# Searching crystals of space group P3m1 for one with a wanted volume per atom

The question was which of 14 crystals of space group P3m1 comes to a volume per atom of 9.83 Å³, within 0.50 Å³. I calculated the volume per atom one candidate at a time with r2SCAN+D3(BJ) in GPAW.

I started from the known mean atomic mass of each candidate, listed in the table below.

```
candidate	mean atomic mass (u)
TaPt2Te3Se3	132.3
InB5P3N3	25.3
Mo2TeS3	69.3
CdHgTeS	118.2
AlGa3P4	45.0
Zn2TeSe	84.3
In3SbAs2	102.7
TaNbSeS3	74.8
TiSn2Se3S3	68.7
Ga3InTe4	104.3
NbMoSeS3	60.7
GaIn2Sb2As	103.0
AlGaIn2Te4	104.6
InAlSb2	96.3
```

Since earlier results for crystals of space group P3m1 show that a higher mean atomic mass mostly comes with a larger volume per atom, I let this guide the choice.

My first choice was Mo2TeS3, and its volume per atom turned out to be 19.44 Å³. That is too high, so next I took a crystal with a lower mean atomic mass: AlGa3P4, whose mean atomic mass is 45.0 u. It gave 20.32 Å³. Contrary to the rule of thumb, AlGa3P4 took the value further from the target, which shows that the mean atomic mass does not decide everything. The search went on nonetheless. Since the result was above the target, I moved to InB5P3N3, with a lower mean atomic mass of 25.3 u, and got 10.07 Å³. That matches 9.83 Å³, so this crystal is the one the search was after.